### Searching crystals that contain germanium for a target minimum direct gap

The task is to find, among 15 crystals that contain germanium, one with a minimum direct gap of 1.11 eV within 0.10 eV. Candidates are calculated one after another using optB88-vdW in CP2K. The following table gives the mean nearest-neighbour distance for each candidate, as found in earlier calculations.

```
candidate    structure  mean nearest-neighbour distance (Å)
GeSn2Se3S3          Cm                                 2.60
ZnGeO2            C2/m                                 2.05
ZrSiGe3SnN8         Pm                                 1.86
ZrGeN2            R-3m                                 2.31
GeO2            P6_222                                 1.75
SrGeCl4         P4/nmm                                 2.70
Zn2SiGeP4          I-4                                 2.32
Ge3SnSe2S2          Pm                                 2.54
Si4Ge             R-3m                                 2.37
GeSb2Te2S2         R3m                                 2.86
Si3Ge2            Imm2                                 2.39
Si5Ge             P3m1                                 2.37
Sc2GeTe4         I-4m2                                 2.91
Ge2BiAsTe5        P3m1                                 3.02
Sc2Ge2Te5           Cm                                 2.85
```

Earlier results for crystals that contain germanium show that those with a larger mean nearest-neighbour distance mostly have a smaller minimum direct gap, and we use this to guide the choice.

The search begins with Si5Ge, for which the result is 1.43 eV. The result is above the target, so we move to a crystal with a larger mean nearest-neighbour distance. We choose Ge3SnSe2S2 (2.54 Å), which gives 1.15 eV. That is within the tolerance, so the search ends here after two runs.